Objective: an elastic constant C13 of 42.17 GPa ± 3.00 GPa among 14 crystals that contain calcium. Method: SevenNet-0 in SevenNet 0.13.0, one candidate per run.

Starting point: formation energy per candidate, from earlier calculations.

```
candidate   structure  formation energy (eV/atom)
CaLi4CdSi2       R-3m                     -0.2351
CaSnSO2        P4/mmm                     -1.5574
BaCaRu2O6      P4/mmm                     -1.7248
CaLi4CdGe2       R-3m                     -0.3581
CaGeS2           R-3m                     -1.0696
CaLaBi         I4/mmm                     -0.7444
SrCaSn2O6      P4/mmm                     -2.1654
CaCuSi          P-62m                     -0.2854
CaLi4CdSn2       R-3m                     -0.4179
CaInAsSe          R3m                     -0.9212
SrCa6Ge        P4/mmm                     -0.1158
SrCaTi2O6      P4/mmm                     -3.1545
Ca2PbCl6        P-3m1                     -2.0396
Ca2TeO           R-3m                     -2.0108
```

Guiding rule, from earlier results for crystals that contain calcium: the formation energy and the elastic constant C13 mostly move in opposite directions, so a higher formation energy points to a lower elastic constant C13. First candidate: CaLi4CdSi2. Calculated elastic constant C13: 11.20 GPa. Too low. Moving to a lower formation energy, CaGeS2 (-1.0696 eV/atom) is calculated and yields 43.33 GPa. That matches the target of 42.17 GPa, so this crystal is the one sought. The search is complete after two runs.